### Which of the crystals of space group P3m1 has the wanted longitudinal speed of sound?

Out of 13 crystals of space group P3m1, which one has a longitudinal speed of sound of 5.50 km/s (within 0.10 km/s)? To find out, we calculated the longitudinal speed of sound for the candidates one after the other, using r2SCAN in the unnamed code.

For every candidate the mean atomic mass is already known, and we list it here.

```
candidate,mean atomic mass (u)
HfNbSi,99.83
Y3Sc2InAs6,76.75
MgZnCdO3,41.68
Hg3TeS2,132.25
Al3SbAs2,58.76
WMoB,96.87
Al2CuAu,78.62
Ga3InN4,47.50
TiAl2Rh,51.19
TiNb2SiC4,38.73
ZnCdHgSe3,102.55
AuPdSnSb,135.97
ZrCuN2,45.70
```

Previous results for crystals of space group P3m1 suggest that the mean atomic mass and the longitudinal speed of sound tend to move in opposite directions: a higher mean atomic mass mostly means a lower longitudinal speed of sound. We let this guide our choice.

For TiNb2SiC4, our first candidate, we get a longitudinal speed of sound of 7.42 km/s. This is too high, so next we tried a crystal with a higher mean atomic mass: Al2CuAu, whose mean atomic mass is 78.62 u. It gives 4.28 km/s. Drawing a straight line through the two latest results, we expect the target near a mean atomic mass of 63.12 u. The closest remaining candidate is Al3SbAs2 at 58.76 u, which gives 5.54 km/s. So this is the crystal we were looking for.